One by one, 15 crystals that contain aluminium can be calculated with PET-OMAD-S in UPET. The question is which of them has a Debye temperature of 378 K, within 20 K.

The table shows the mean nearest-neighbour distance for every candidate, taken from earlier calculations.

| candidate | structure | mean nearest-neighbour distance (Å) |
|---|---|---|
| AlIn4As5 | I-4m2 | 2.587 |
| BaAl2C2 | P-3m1 | 2.278 |
| Sc2AlIn2N5 | R3m | 2.212 |
| BaAlGe | P-6m2 | 2.857 |
| Al4PN3 | Pm-3m | 2.186 |
| AlNi | R-3m | 2.488 |
| AlAgS2 | P3m1 | 2.398 |
| AlGa4In3As8 | Pm | 2.492 |
| Al5InAsP5 | R3 | 2.386 |
| Al2GaIn3As6 | P3m1 | 2.520 |
| Ta2AlGe | Immm | 2.674 |
| AlCu3Rh2O6 | C2/m | 1.872 |
| AlGaCu2Te4 | I-4 | 2.575 |
| Zr2AlWN4 | Cm | 2.071 |
| Al2SbP | R-3m | 2.604 |

A pattern from earlier results for crystals that contain aluminium helps here: those whose mean nearest-neighbour distance is larger mostly have a Debye temperature that is lower.

For BaAl2C2, the first candidate, the result is 535 K.

The result lies above the target. We move to a crystal with a larger mean nearest-neighbour distance, AlGa4In3As8 (2.492 Å), and get 275 K.

A linear estimate from the last two results points to a mean nearest-neighbour distance near 2.407 Å. The closest remaining candidate is AlAgS2, with 2.398 Å, and its result is 303 K.

The result is too low. Aiming higher, we pick a candidate with a smaller mean nearest-neighbour distance, namely Al5InAsP5 with 2.386 Å, and obtain 418 K.

Across four runs, the results and the guiding rule narrowed the likely mean nearest-neighbour distance of the wanted crystal to between 2.386 Å and 2.398 Å. Yet the list of untried candidates holds none in that range. The search therefore closes with Al5InAsP5 as the closest result, at 418 K.